Using PET-OMat-S+D3(BJ) in UPET, we calculate the minimum optical phonon frequency of 12 crystals of space group P6_3mc one by one until one reaches 24.91 cm⁻¹ within 1.00 cm⁻¹. The table lists the volume per atom of each candidate as obtained in earlier calculations.

```
candidate  volume per atom (Å³)
SnSeS                    24.212
GaInSe2                  26.959
SiPbC2                   14.046
TaInC2                   15.271
Ga2TeSe                  27.248
In3As2P                  27.560
In2SeS                   27.898
Al3As2P                  21.895
MoSeS                    18.501
In2SbI                   40.037
VInC2                    13.788
Al2SeS                   22.952
```

In earlier results for crystals of space group P6_3mc, the minimum optical phonon frequency is mostly lower where the volume per atom is larger. This is used to pick candidates.

Starting with GaInSe2, we obtain a minimum optical phonon frequency of 18.11 cm⁻¹.

This is too low, so next is a crystal with a smaller volume per atom: Al2SeS, with 22.952 Å³. It gives 24.48 cm⁻¹.

This is the crystal that was looked for, and the search ends.